Among 9 yttrium vacancies, we want the one whose defect formation energy lies within 0.100 eV of 8.555 eV. We calculate the defect formation energy for one candidate at a time with PBEsol, using Quantum ESPRESSO.

The table below lists the maximum shift of a host atom of each candidate, taken from earlier calculations.

```json
[
  {"candidate": "YIn2N3", "crystal structure": "P-3m1", "defect": "Y vacancy, cell of 23 atoms", "max. shift of a host atom (Å)": 0.138},
  {"candidate": "Y2Sc2InN5", "crystal structure": "Cm", "defect": "Y vacancy (site 2 of 2), cell of 29 atoms", "max. shift of a host atom (Å)": 0.208},
  {"candidate": "YNi2Si2", "crystal structure": "I4/mmm", "defect": "Y vacancy, cell of 24 atoms", "max. shift of a host atom (Å)": 0.041},
  {"candidate": "YHSe", "crystal structure": "P-6m2", "defect": "Y vacancy, cell of 23 atoms", "max. shift of a host atom (Å)": 0.055},
  {"candidate": "Y3Sc2GaN6", "crystal structure": "P3m1", "defect": "Y vacancy (site 3 of 3), cell of 35 atoms", "max. shift of a host atom (Å)": 0.187},
  {"candidate": "Y2PCl3", "crystal structure": "P4/mmm", "defect": "Y vacancy, cell of 23 atoms", "max. shift of a host atom (Å)": 0.098},
  {"candidate": "LaYAl2O6", "crystal structure": "Imm2", "defect": "Y vacancy, cell of 39 atoms", "max. shift of a host atom (Å)": 0.281},
  {"candidate": "YScAl2N4", "crystal structure": "P2/m", "defect": "Y vacancy, cell of 31 atoms", "max. shift of a host atom (Å)": 0.143},
  {"candidate": "YScInN3", "crystal structure": "P3m1", "defect": "Y vacancy, cell of 23 atoms", "max. shift of a host atom (Å)": 0.164}
]
```

Earlier results for yttrium vacancies show that those with a larger maximum shift of a host atom mostly have a higher defect formation energy. We use this to guide the choice of the next candidate.

Run 1: the Y vacancy in Y2PCl3, giving 5.438 eV. The result falls short, so we pick the Y vacancy in Y2Sc2InN5, with a larger maximum shift of a host atom of 0.208 Å. Its result is 8.978 eV. A straight line through the last two results suggests a maximum shift of a host atom near 0.195 Å. The Y vacancy in Y3Sc2GaN6, at 0.187 Å, is the nearest remaining candidate and yields 8.762 eV. According to a straight line through the two most recent results, the target corresponds to a maximum shift of a host atom of about 0.167 Å. The candidate closest to this value is the Y vacancy in YScInN3, with 0.164 Å, and it produces 8.613 eV. This crystal falls within the tolerance of the target, so the search ends with it.